The aim was to find, among 14 crystals of three elements, a crystal whose effective electron mass equals 1.39 mₑ to within 0.05 mₑ. Each candidate was calculated in turn using SCAN in VASP. Prior to these calculations, all structures were relaxed with r2SCAN.

The table below gives the minimum direct gap of every candidate as known from previous calculations.

```
candidate              minimum direct gap (eV)
Be5HgTe6 (Cm)                             1.99
Cs2SnAs2 (Ibam)                           1.46
Hf3SnO8 (P-4m2)                           3.26
In4SiO8 (C2/m)                            1.85
K2SnAs2 (Ibam)                            1.38
Ge3PbO8 (C2/m)                            0.83
K2SeBr6 (Fm-3m)                           2.25
Sc3InN4 (P2_1/m)                          1.30
Mg5HgTe6 (Cm)                             1.88
Ta3NbO10 (Pmm2)                           2.87
RbAgSe (half-Heusler)                     0.68
Sc2Si2O7 (C2/m)                           5.12
ZnWO4 (P2/c)                              3.14
Sc4Al3N7 (R3m)                            1.78
```

Earlier data for crystals of three elements suggest that the minimum direct gap and the effective electron mass vary together: where the minimum direct gap is larger, the effective electron mass is mostly larger as well. The choice of candidates followed this pattern. RbAgSe was calculated first, with an effective electron mass of 0.13 mₑ. With the result below the target, the search moved to ZnWO4, whose minimum direct gap is larger at 3.14 eV, and obtained 1.37 mₑ. As the value lies within the tolerance, this is the crystal sought, found after two runs.